This memo tracks a search over 14 crystals of space group Pm. Target minimum direct gap: 0.599 eV, within 0.070 eV. Runs use HSE06 in VASP 6.6.1, one crystal at a time. Geometry relaxation was done with a different method, PBE+D3(BJ), before these calculations.

The table lists the known mean atomic mass of each candidate.

```
candidate    mean atomic mass (u)
BiSb3Te2Se4                114.53
WMoTe2Se2                  115.49
ScSb3Te5Se                 112.72
ZnSnO2                      54.02
Sn4SeS7                     64.85
TaGaAs2Br2                  93.39
NbAlBr2N2                   51.28
Bi2Sb2Te5Se                137.85
BiSbTe2Se                  132.98
Mo4Te3Se5                   96.79
ZrSnSe2S2                   72.00
Mo4Te2Se5S                  88.83
NbBiSe2S2                   87.32
Sb8Te3Se9                  103.38
```

Guide for the choice: among crystals of space group Pm, a higher mean atomic mass has mostly come with a smaller minimum direct gap in earlier results.

BiSbTe2Se is calculated first and gives 0.370 eV. The value falls short. A crystal with a lower mean atomic mass should help. BiSb3Te2Se4, at 114.53 u, gives 0.576 eV. The target was 0.599 eV. This crystal meets it, so the search stops.